# Tuning the mean nearest-neighbour distance of NaAlSi (P4/nmm) by biaxial strain in the (001) plane

Calculations with PBEsol, done in the unnamed plane-wave code, are used to find the biaxial strain in the (001) plane at which the mean nearest-neighbour distance of NaAlSi (P4/nmm) comes to 2.7311 Å, within a tolerance of 0.0020 Å. For reference, the available settings are -2, -1, 0, +1 and +2 %, and no others.

We begin at −2 %, which gives 2.7161 Å. The value so far is too low. Since stretching a crystal usually moves its atoms apart, the next run moves to −1 %, which gives 2.7303 Å. That is close enough to the target of 2.7311 Å, and the search stops here.